**Search over thickness of a film with (001) faces for a prescribed band gap of NaClO4 (Cmcm)**

Objective: find the thickness of a film with (001) faces at which the band gap of NaClO4 (Cmcm) reaches 5.589 eV within 0.010 eV. Each run is a PBEsol calculation in SIESTA. Runs are available only at the following settings: 3.6, 7.1, 10.7 and 14.2 Å.

Run 1, at 7.1 Å: 5.771 eV. Result too high. To establish the direction, the next run is at 3.6 Å: 5.785 eV. The opposite direction is required. At 10.7 Å, the value is 5.647 eV. The last step went in the right direction but not far enough. The next run is at 14.2 Å, further on, and gives 5.593 eV. This value lies within the tolerance around the target of 5.589 eV, so the search stops here.

The following table lists the runs above in the order in which they were made.

| thickness (Å) | band gap (eV) |
|---|---|
| 7.1 | 5.771 |
| 3.6 | 5.785 |
| 10.7 | 5.647 |
| 14.2 | 5.593 |